The question here is at which pressure the mean nearest-neighbour distance of Mn3AlC (Pm-3m) reaches 2.050 Å, to within 0.001 Å. We answer it with PBE calculations in VASP. The available settings are 0, 2.5, 5 and 10 GPa. Any answer therefore has to be one of these values.

A first run at 0 GPa returns 2.057 Å.

The result so far is too high. Since pressure usually brings the atoms closer together, the next setting should lie on the side that corrects this, so we ran 2.5 GPa, which gave 2.050 Å.

The value is within the tolerance, which completes the search after two runs.